**Finding the biaxial strain in the (001) plane that gives TaSF2 (P4/mmm) a chosen density**

For TaSF2 (P4/mmm), the question is at which biaxial strain in the (001) plane the density reaches 5.334 g/cm³, within 0.020 g/cm³. Calculations with PBEsol in VASP answer it one run at a time. It helps to keep in mind that the calculations cover just -1, 0, +1 and +2 %, and nothing beyond these settings.

A first calculation at 0 % yields 5.445 g/cm³. It is known that stretching a crystal usually lowers its density. Because the result obtained so far is too high, the next run uses +2 %, and it yields 5.247 g/cm³. A linear estimate from the last two runs puts the target near +1.1 %. The nearest setting we can use is +1 %, and it yields 5.344 g/cm³. The value now falls within the accepted range around the target, so the search is complete after three runs.